### Crystals of space group P4/mmm: matching a target Debye temperature

Which of 15 crystals of space group P4/mmm has a Debye temperature of 352 K, within 20 K? Each candidate is calculated in turn. The calculations use PET-MAD-S 1.6 in UPET.

Earlier calculations give the volume per atom of each candidate. The table lists them.

```
candidate    volume per atom (Å³)
Al3CuRu2                    13.15
CsTlF2                      24.54
YScN2                       13.15
ZnSnSeS                     21.73
NbIrRu2                     14.63
TiTaCN                      10.39
LuAlIn2                     21.64
CsRbClF                     34.27
TiAgRu2                     15.04
TiVCN                        9.32
TiNbCN                      10.50
SrLi4Se2Br2                 25.71
NaInICl                     34.41
HgSnTeS                     27.02
TaW2Mo3                     16.17
```

Among crystals of space group P4/mmm, a larger volume per atom mostly goes with a lower Debye temperature. Earlier results show this. The choice of candidate follows from it.

1. First candidate: ZnSnSeS. The calculation gives 272 K.
2. This lies below the target. The search moves to a smaller volume per atom. The candidate is TaW2Mo3 (16.17 Å³), and it gives 346 K.

The match is found. The search ends here, after two runs.